The biaxial strain in the (10-10) plane is sought at which the minimum optical phonon frequency of AlB2 (P6/mmm) comes to 280 cm⁻¹, within 3 cm⁻¹. The minimum optical phonon frequency is calculated with PET-OMAD-S in UPET 0.3.1. Given: calculations can be carried out at 0, +0.75, +1.5 and +2.25 % and at no intermediate or further setting.

At 0 %, the first run gives 295 cm⁻¹.

Since the first run already sat at an end of the range and came out too high, every remaining candidate lies on one side of it. Next: +1.5 %. Result: 260 cm⁻¹.

A straight line through the last two runs reaches the target at about +0.64 %. The nearest available setting is +0.75 %, which gives 279 cm⁻¹.

The target is 280 cm⁻¹, and this result is within the tolerance. Total: three runs.